A target band gap among crystals that contain magnesium

Calculations with AM05 in VASP are used to find which of 13 crystals that contain magnesium reaches a band gap of 1.821 eV, within 0.100 eV. We go through the candidates one by one. The mean atomic mass is already known for every candidate. It is listed below.

| candidate | mean atomic mass (u) |
|---|---|
| Mg3Cu3As4 (P-43m) | 56.3 |
| MgSiAs2 (I-42d) | 50.6 |
| MgCuSb (half-Heusler) | 69.9 |
| MgTe (zinc blende) | 76.0 |
| MgS (NiAs type) | 28.2 |
| YMgAuPb (F-43m) | 129.3 |
| MgInSb (half-Heusler) | 87.0 |
| Ca3MgF8 (Pm-3m) | 24.7 |
| MgWN2 (P6_3/mmc) | 59.0 |
| Y2MgSe4 (spinel) | 74.0 |
| MgHg4O5 (R3m) | 90.7 |
| Mg2ZrTiO6 (P4/mmm) | 28.4 |
| Li2MgHg (P4/mmm) | 59.7 |

A trend from earlier results guides the choice. Among crystals that contain magnesium, those whose mean atomic mass is higher mostly have a band gap that is smaller.

First in line is Mg3Cu3As4. The calculated band gap is 0.000 eV. That is too low, so next we pick a crystal with a lower mean atomic mass: Mg2ZrTiO6, at 28.4 u. It gives 1.161 eV. We are below the target, so the next crystal should have a lower mean atomic mass. Ca3MgF8 fits, with 24.7 u, and gives 6.563 eV. We are above the target, so the next crystal should have a higher mean atomic mass. MgS fits, with 28.2 u, and gives 3.392 eV. No crystal turned up this time. Taken together, the results and the search rule point to a mean atomic mass between 28.2 u and 28.4 u. Yet every candidate still untried lies outside that interval. So the search closes here, and the best result remains that of Mg2ZrTiO6, with 1.161 eV.